Runs with PBEsol in VASP 6.6.1 are used to find the biaxial strain in the (001) plane that brings the density of Zr3HfO8 (P-42m) to 7.17 g/cm³, within 0.02 g/cm³. The choice is limited to -1, 0, +1 and +2 %, since runs are possible only there.

The first run, at 0 %, gives 7.28 g/cm³.
So far the result is too high, and stretching a crystal usually lowers its density. The search therefore continues with +2 %, giving 7.06 g/cm³.
The last two runs, joined by a straight line, point to about +1.0 %. At +1 %, the nearest available setting, the value is 7.17 g/cm³.
This is within the tolerance, so the search ends after three runs.